The target is a shear modulus of 15.29 GPa with a tolerance of 3.00 GPa, among 13 crystals of space group R-3m that contain oxygen. Calculations use MACE-MPA-0 in MACE, one candidate at a time.

The formation energy of every candidate is known from earlier calculations and listed below.

```
candidate   formation energy (eV/atom)
Tl2CdSe2O6                      -1.079
Mg3Zn2O5                        -2.275
LaCdPO                          -1.884
ErNbO2                          -2.324
CsLi6BiO6                       -1.775
Mg2ZnCdO4                       -2.031
Zr2HfNbO8                       -3.259
ZrHfO4                          -3.555
AuAsO2                          -0.568
AlIn3Cd2O8                      -1.824
NaPd2O3                         -0.892
Sc3Zn2GaO8                      -2.756
KAsO2                           -1.171
```

The choice follows a trend from earlier results for crystals of space group R-3m that contain oxygen: where the formation energy is higher, the shear modulus is mostly lower.

The first candidate is Sc3Zn2GaO8, with a shear modulus of 70.01 GPa. The value is too high. Moving to a higher formation energy, we take Tl2CdSe2O6, whose formation energy is -1.079 eV/atom, and obtain 13.33 GPa. The result meets the target, so this crystal ends the search.